**Screening crystals of space group R3m that contain silver for shear modulus**

Which of 10 crystals of space group R3m that contain silver has a shear modulus of 32.45 GPa, to within 2.00 GPa? The shear modulus is obtained candidate by candidate from MACE-MPA-0 calculations in MACE 0.3.16.

Values of formation energy for the candidates, obtained in earlier calculations, are collected in the table below.

\begin{tabular}{lr}
\hline
candidate & formation energy (eV/atom) \\
\hline
Cu3AgPt & -0.005 \\
Al3NiAg & -0.066 \\
InAgAsCl & -0.379 \\
NiAg2Ru & 0.276 \\
Li4InAg2Bi & -0.333 \\
Li3Ag2BrCl4 & -1.348 \\
La2AgIrSb2 & -0.774 \\
CoNi3Ag4 & 0.289 \\
Li4ZnAg2Sn & -0.295 \\
GdAgS2 & -1.111 \\
\hline
\end{tabular}

Earlier calculations on crystals of space group R3m that contain silver indicate that formation energy and shear modulus mostly rise together: a higher formation energy usually accompanies a higher shear modulus. The candidates are chosen accordingly.

For the first candidate, Li4InAg2Bi, the calculation gives 13.78 GPa. Since the result is too low, NiAg2Ru is chosen next for its higher formation energy (0.276 eV/atom). Its calculation yields 47.64 GPa. A straight line through the last two results places the target at a formation energy of about 0.003 eV/atom. Of the remaining candidates, Cu3AgPt comes closest (−0.005 eV/atom) and gives 50.37 GPa. For Cu3AgPt, the value departs from the target rather than approaching it. The formation energy thus accounts for only part of the variation, and further candidates are needed. A result above the target calls for a crystal with a lower formation energy. The next candidate, Li4ZnAg2Sn (−0.295 eV/atom), gives 20.65 GPa. Joining the two latest results by a straight line gives a formation energy of roughly −0.180 eV/atom for the target. Among those left, Al3NiAg (−0.066 eV/atom) is nearest, and its result is 31.74 GPa. With its result inside the tolerance, this crystal is the one sought, and no further candidates are examined.